## Looking through crystals that contain palladium for a suitable maximum zone-centre phonon frequency without LO shift

This part looks for a crystal among 16 crystals that contain palladium whose maximum zone-centre phonon frequency without LO shift is 307 cm⁻¹, with a tolerance of 4 cm⁻¹. Candidates are calculated one after the other with EAM, using LAMMPS. The following table shows the volume per atom of the candidates, which is known from earlier calculations.

\begin{tabular}{lr}
\hline
candidate & volume per atom (Å³) \\
\hline
FeNiPd2 (P2/m) & 13.25 \\
Fe2Ni4PdPt (Pmm2) & 11.90 \\
Co3Ni7PdPt (Pmmm) & 11.59 \\
Co3Ni2Pd3 (Pmm2) & 12.68 \\
Ni2Pd (I4/mmm) & 12.38 \\
Co3PdPt3 (R3) & 13.20 \\
Fe2PdPt (Pmmm) & 13.00 \\
Fe4Pd (I4/mmm) & 12.18 \\
Fe3Co8Pd (P2/m) & 11.65 \\
Au4Pd (C2/m) & 16.52 \\
FeCo2Ni4Pd (P-4m2) & 11.61 \\
FeNiPdPt (Pmmm) & 12.87 \\
Ag5Pd3 (I4/mmm) & 15.99 \\
Fe2Co2NiPd3 (P2/m) & 12.79 \\
Pd3Pt2 (C2/m) & 14.70 \\
Fe3CoPd8 (P2/m) & 13.78 \\
\hline
\end{tabular}

Among crystals that contain palladium, the maximum zone-centre phonon frequency without LO shift has mostly been found to decrease as the volume per atom becomes larger in earlier results, so this helped decide which candidate to try next. The first candidate is Ag5Pd3, and its maximum zone-centre phonon frequency without LO shift comes out as 201 cm⁻¹. Since the result is below the target, a crystal with a smaller volume per atom is chosen next. This is Fe4Pd, whose volume per atom is 12.18 Å³, and it gives 268 cm⁻¹. The result lies below the target, so Co3Ni7PdPt is tried next, as its volume per atom is smaller (11.59 Å³). It gives 304 cm⁻¹. This result is close enough to the target of 307 cm⁻¹, so the search ends with this crystal after three runs.